**Biaxial strain in the (010) plane and the mean nearest-neighbour distance of CoNi3Si4 (Pm)**

The biaxial strain in the (010) plane required for CoNi3Si4 (Pm) to have a mean nearest-neighbour distance of 2.2832 Å, within a tolerance of 0.0010 Å, is found through a series of PBEsol calculations in SIESTA 5.4.2. Calculations are available only at the settings 0, +1.5, +3 and +4.5 %.

A first calculation at 0 % yields 2.2672 Å.
Physical reasoning fixes the next step. The present value is too low, and stretching a crystal usually moves its atoms apart, so the search continues with +3 %, giving 2.2836 Å.
With the result inside the tolerance, the search is complete after two runs.
The runs, interpolated, indicate that 2.2832 Å is met exactly at about +2.93 %.